The question is at which biaxial strain in the (10-10) plane the density of Al2GaSb2As (P3m1) reaches 4.396 g/cm³, within 0.009 g/cm³. Calculations with PET-OMAD-S in UPET 0.3.1 answer it. Runs are available only at 0, +1, +2 and +3 %.

Run one is at +1 % and gives 4.512 g/cm³. So far the result is too high. Because stretching a crystal usually lowers its density, the search moved to +2 %. That run gave 4.453 g/cm³. The last two runs, joined by a straight line, point to about +3.0 %. The next run is at +3 %, the nearest setting. It gives 4.395 g/cm³. This meets the target. At +3 %, the value is 4.395 g/cm³.